Which of 11 lead-doped crystals has a substitution energy of 4.25 eV, within 0.09 eV? We calculate the substitution energy with LDA in CP2K, one candidate at a time. Earlier calculations give the distance to the site's neighbours of each candidate:

```
candidate    crystal structure                      defect  mean distance to neighbours (Å)
ZnGa2O4                 spinel  Pb-doped, cell of 28 atoms                            2.218
In4Te3                    R-3m  Pb-doped, cell of 28 atoms                            3.145
AlGaBiAs                   R3m  Pb-doped, cell of 28 atoms                            2.824
GaIn3Te2Se2               P3m1  Pb-doped, cell of 32 atoms                            2.810
Al2PN                     P3m1  Pb-doped, cell of 36 atoms                            2.528
Al2GaInP4                P-42m  Pb-doped, cell of 32 atoms                            2.608
Al3BAs2P2                 P3m1  Pb-doped, cell of 32 atoms                            2.545
CaAl2              cubic Laves  Pb-doped, cell of 48 atoms                            2.901
Ga2InBi2Sb                P3m1  Pb-doped, cell of 24 atoms                            2.934
GaInSbP                   P3m1  Pb-doped, cell of 36 atoms                            2.718
InTe                 rock salt  Pb-doped, cell of 32 atoms                            3.114
```

For lead-doped crystals, earlier results link a larger distance to the site's neighbours to a lower substitution energy in most cases. We let this steer the search.

We start with Pb-doped AlGaBiAs, whose substitution energy comes out at 1.26 eV. The value is too low. Next comes Pb-doped ZnGa2O4, whose distance to the site's neighbours of 2.218 Å is smaller, and it gives 4.29 eV. The result lies within the tolerance of the target, which makes this the crystal we seek.